Adjusting the pressure to set the lattice parameter a of BaNiTeS (Pmm2)

Calculations at the PBEsol level in VASP were used to locate the pressure at which BaNiTeS (Pmm2) attains a lattice parameter a of 4.5181 Å, to within 0.0060 Å. Runs can be carried out only at 0, 1, 2 and 4 GPa, with no intermediate settings.

We began at 4 GPa, which yields 4.4010 Å. So far the value is too low. It is known that pressure usually shortens the lattice parameters, and the search therefore continues with 1 GPa, for which we obtain 4.4812 Å. From a straight line through the last two points, the target should lie at roughly -0.4 GPa. The run at 0 GPa, the nearest setting available, yields 4.5181 Å. The result lies close enough to 4.5181 Å to fall within the tolerance, and no further runs are needed.